Our aim is to find the biaxial strain in the (100) plane at which Co2Ni2Si3Ge (Pm) has a volume per atom of 11.40 Å³, within 0.03 Å³. To this end we carry out a series of PBEsol calculations in VASP. The calculations, however, can be carried out only at -4.5, -3, -1.5 and 0 %, so any answer has to come from among these settings.

At 0 %, the first calculation gives a value of 11.92 Å³. So far the result is too high. Physics tells us that stretching a crystal usually gives it more volume, and following that hint we move to −3 %, where the value comes out at 11.57 Å³. By a linear estimate from the last two runs, the target should lie at about −4.5 %. The run at −4.5 %, the nearest setting available, gives 11.41 Å³. That falls within the tolerance, so no further runs are needed, and the search is complete after three runs.